### Finding the biaxial strain in the (110) plane that gives Mg2Si (antifluorite) a chosen strain normal to the plane

Which biaxial strain in the (110) plane gives Mg2Si (antifluorite) a strain normal to the plane of 0.18 %, to within 0.04 %? r2SCAN runs in GPAW settle this. Runs are possible only at the following settings: -1, -0.5, +0.5 and +1 %.

Starting at +1 %, the result is -0.38 %. +0.5 % is chosen next, because the value is too low and a crystal that is stretched in a plane usually gets thinner across it. It gives -0.19 %.

By a straight line through the last two points, the target lies at about -0.47 %. -0.5 % is nearest and gives 0.20 %. With 0.20 %, the setting -0.5 % meets the target of 0.18 %.